Among 12 crystals that contain phosphorus, we look for a volume per atom of 25.2 Å³ within 0.5 Å³, calculating one candidate after another with PBE in VASP.

The following table gives the known mean atomic mass for all candidates.

```
candidate           mean atomic mass (u)
Zn2P2O7 (C2/m)                      27.7
Ti3P2S3 (P-62m)                     37.7
Mg2CdAsP (P3m1)                     53.4
ZrCr4P2 (P4_2/mnm)                  51.6
Hg2PF (R3m)                        112.8
In4SbP3 (Amm2)                      84.2
NbP (wurtzite)                      61.9
Mn5SiP3 (C2/c)                      44.0
Al2GaInP3N (Pm)                     43.2
Ga2In2SbP3 (R3m)                    73.0
TaReMo2P4 (Pmm2)                    85.4
AlGaSbP (Cm)                        62.4
```

Among crystals that contain phosphorus, a higher mean atomic mass has mostly gone with a larger volume per atom in earlier results, and the search uses this as a guide.

Starting with NbP, we obtain 19.7 Å³. The result falls short of the target. We move to a higher mean atomic mass and take TaReMo2P4 (85.4 u), which yields 14.8 Å³. The result for TaReMo2P4 moved away from the target, against the rule of thumb, so the mean atomic mass is not all that counts. The search continues. Since the value is below the target, we turn to Hg2PF, with a higher mean atomic mass of 112.8 u. It returns 24.9 Å³. The result is close enough to 25.2 Å³, and this crystal completes the search.